PdPtSi2 (Pmc2_1): finding the biaxial strain in the (001) plane that gives a chosen density

At what biaxial strain in the (001) plane does the density of PdPtSi2 (Pmc2_1) reach 9.706 g/cm³, within 0.020 g/cm³? Calculations with PBEsol in GPAW answer this question. Only the settings 0, +1, +2 and +3 % can be computed.

Starting at 0 %, we obtain 10.050 g/cm³. At this stage the value is too high. Because stretching a crystal usually lowers its density, the search moves to +1 %. The result is 9.937 g/cm³. A straight line through the last two runs reaches the target at about +3.0 %. The nearest available setting is +3 %, and it gives 9.706 g/cm³. This lies within the tolerance. The search ends here.